Task: find the biaxial strain in the (0001) plane at which the density of TiSiC2 (R3m) reaches 3.496 g/cm³ within 0.008 g/cm³, using PET-MAD-S 1.6+D3(BJ) calculations in UPET. Only the settings -1, 0, +1 and +2 % are available for runs.

First, at 0 %, the result is 3.597 g/cm³. So far the value is too high, and stretching a crystal usually lowers its density. This points to +1 %, giving 3.545 g/cm³.

The last two runs, joined by a straight line, point to about +1.9 %. At +2 %, the closest available, the result is 3.493 g/cm³. This matches 3.496 g/cm³ within the tolerance. The search ends after three runs.